We look for the strain along [0001] under uniaxial stress at which MnCdSe2 (R-3m) has a transverse strain of 0.52 %, within 0.05 %, using PBE in VASP. The set of possible settings is limited to -1.5, -0.75, +0.75 and +1.5 %.

At −0.75 %, the first result is 0.25 %. The value so far is too low. Since a crystal that is stretched in one direction usually shrinks across it, the next run uses −1.5 %, which gives 0.49 %. This result is close enough to 0.52 %, so we stop here.